We look for a crystal among 11 crystals that contain aluminium whose band gap is 0.76 eV, within 0.09 eV. The band gap is calculated with PBE, using CP2K, for one candidate after the other. Here are the candidates with their mean atomic mass, which is known in advance.

\begin{tabular}{lr}
\hline
candidate & mean atomic mass (u) \\
\hline
NbAl4Mo (P2) & 49.46 \\
AlInSbN (R3m) & 69.39 \\
Al3GaSb4 (Amm2) & 79.71 \\
Al3Pt3BC (Amm2) & 86.13 \\
AlGa7P8 (P3m1) & 47.68 \\
Al2GaInP4 (Pm) & 45.30 \\
AlB2N3 (P3m1) & 15.10 \\
AlGa5P6 (P3m1) & 46.79 \\
Hf3AlC (Cmcm) & 114.89 \\
Al2TeO6 (Cmmm) & 30.84 \\
Al2InN3 (Cmc2\_1) & 35.13 \\
\hline
\end{tabular}

In earlier results for crystals that contain aluminium, the mean atomic mass and the band gap mostly move in opposite directions, so a higher mean atomic mass points to a smaller band gap. This guides the choice.

1. We begin with AlInSbN. Its band gap comes out as 0.00 eV.
2. The value lies below the target. We therefore choose a crystal with a lower mean atomic mass, namely NbAl4Mo (49.46 u), which gives 0.00 eV.
3. Too low. The next choice is Al2TeO6, with a lower mean atomic mass of 30.84 u, and it yields 0.38 eV.
4. Since the result is below the target, we look for a lower mean atomic mass. AlB2N3, at 15.10 u, gives 3.83 eV.

The search ends without finding the crystal. As the rule guiding the search and the results so far suggest, its mean atomic mass should be between 15.10 u and 30.84 u. No candidate that has not yet been tried lies in this interval. Of the crystals computed, Al2TeO6 gave the closest value, 0.38 eV.